## Matching a chosen mean nearest-neighbour distance within a set of crystals of 5 elements

Goal of this workflow: among 9 crystals of 5 elements, find one whose mean nearest-neighbour distance is within 0.020 Å of 1.768 Å. The candidates are calculated one at a time in VASP at the r2SCAN level.

To guide the choice, here is the known mean atomic mass of each candidate.

| candidate | structure | mean atomic mass (u) |
|---|---|---|
| KZrTiBiO6 | Cm | 48.3 |
| AlGaCu2Se2S2 | C2 | 55.7 |
| ZrCuAgHgS4 | I-4 | 73.9 |
| Li2MgSnSe3S | Pc | 53.2 |
| Al2In3AsP2N2 | Pm | 56.3 |
| Zn2Cd2TeSe2S | P2 | 84.1 |
| Al2In4SbAs3P2 | P1 | 76.8 |
| HfSiGeSnO8 | I-4 | 43.8 |
| AlGaInBiSb4 | Ama2 | 113.4 |

Earlier results for crystals of 5 elements show that those with a higher mean atomic mass mostly have a larger mean nearest-neighbour distance. This guides which candidate to try next.

To begin, we calculate AlGaCu2Se2S2 and obtain 2.315 Å. That is too high, so we move to a crystal with a lower mean atomic mass: HfSiGeSnO8, at 43.8 u. It gives 1.782 Å. That matches 1.768 Å within the tolerance, so this crystal is the one, found after two runs.